For MgZnO2 (I4_1/amd), we look for the thickness of a film with (001) faces that gives a minimum direct gap of 3.43 eV (within 0.01 eV). Calculations with r2SCAN in VASP will tell us. We can only run the calculation at a fixed set of settings. These are 4.3, 6.4, 8.5 and 10.6 Å.

The first run is at 10.6 Å. It gives 3.49 eV. We started at the extreme setting. The value was too high. So we can only move in one direction, and 6.4 Å comes next. It gives 3.38 eV. We have the target trapped between 6.4 Å and 10.6 Å. The next run goes in the middle ground, at 8.5 Å. It returns 3.44 eV. The result lies within the tolerance. The search is over after three runs.